Among 10 crystals of space group P4/mmm, one with a longitudinal speed of sound of 4.950 km/s, within 0.070 km/s, is sought. Each candidate gets its own PET-OMat-S calculation in UPET.

Candidates with their known mean atomic mass:

| candidate | mean atomic mass (u) |
|---|---|
| Ca3FeCu2O6 | 33.3 |
| Ti2GaMo | 65.4 |
| Ti2CuIr | 87.9 |
| FePd3 | 93.8 |
| Fe2Ni2Pd5Si | 78.9 |
| Al3Cu | 36.1 |
| K2NbBiO6 | 47.6 |
| Mg2CoAg | 53.9 |
| Mn4Al5Co | 41.4 |
| Al3Cu2Ru | 51.5 |

Among crystals of space group P4/mmm, a higher mean atomic mass has mostly gone with a lower longitudinal speed of sound in earlier results, so that guides which candidate to try.

Starting with Ti2GaMo: 5.578 km/s.

That is too high, so the next candidate should have a higher mean atomic mass: Fe2Ni2Pd5Si, with 78.9 u, which gives 4.887 km/s.

Found after two runs: this crystal is within the tolerance of the target value.